# Screening crystals that contain indium for a chosen minimum direct gap

Which of 12 crystals that contain indium has a minimum direct gap of 1.1 eV, within 0.1 eV? To answer this, the minimum direct gap was calculated one candidate at a time using rev-vdW-DF2 in VASP 6.6.1. For the structures, I used geometries that had been relaxed earlier with PBEsol.

Each candidate is listed below together with its mean atomic mass, which was known in advance.

| candidate | structure | mean atomic mass (u) |
|---|---|---|
| InSbTe3 | Cm | 124 |
| Sc2GaInO6 | P-3m1 | 37 |
| ScInN2 | P-6m2 | 47 |
| ScIn5N6 | Cm | 59 |
| In2TeS | Pmn2_1 | 97 |
| In2S3 | Cc | 65 |
| AlIn5N6 | Cm | 57 |
| AlInO3 | R3c | 38 |
| ScInN2 | Pmmn | 47 |
| ScAlInN3 | P3m1 | 38 |
| Sc2InN3 | P-3m1 | 41 |
| ScGa2InO6 | R3 | 40 |

Earlier results for crystals that contain indium show that those with a higher mean atomic mass mostly have a smaller minimum direct gap, and this trend was used to guide the choice of candidates.

I started with InSbTe3, and its minimum direct gap comes out as 0.6 eV. The result is too low, which points to a lower mean atomic mass. The next candidate is therefore In2TeS, with a mean atomic mass of 97 u, and it gives 1.2 eV. This is close enough to the target of 1.1 eV, so this crystal is the one that was sought, found after two runs.